The task is set for Hf3Ta3BC5 (Cm). At which biaxial strain in the (001) plane does its in-plane stress come to 5.1 GPa, within 1.0 GPa? Calculations with PBEsol in the unnamed code are used to answer this. Available settings: -1.6, -0.8, +0.8 and +1.6 %. No other settings can be run.

At +1.6 %, a first value of 8.9 GPa is obtained. -0.8 % is chosen next. The reason is that the current value is too high and more stretching needs more tensile stress. The run at -0.8 % gives -4.9 GPa. By a linear estimate, about +0.94 % is needed. This is rounded to +0.8 %. There, 4.6 GPa is obtained. With this, the tolerance is met after three runs. No further runs are made.

For reference, the runs are tabulated below in the sequence in which they were performed.

```json
[
  {"strain (%)": 1.6, "in-plane stress (GPa)": 8.9},
  {"strain (%)": -0.8, "in-plane stress (GPa)": -4.9},
  {"strain (%)": 0.8, "in-plane stress (GPa)": 4.6}
]
```